### The pressure at which Al3BN4 (Pm) reaches the band gap I was after

My question here is simple: what pressure brings the band gap of Al3BN4 (Pm) to 4.251 eV, give or take 0.010 eV? To find out, I ran PBE calculations in VASP 6.6.1. I could only run the calculations at 0, 2, 4, 6 and 8 GPa, so the answer has to come from those settings.

The first calculation, at 0 GPa, comes out at 4.175 eV. Because I had started at an extreme setting and fallen short, there was only one direction left to go. I moved to 2 GPa and obtained 4.244 eV. Since this is within the tolerance, there was no need for another run.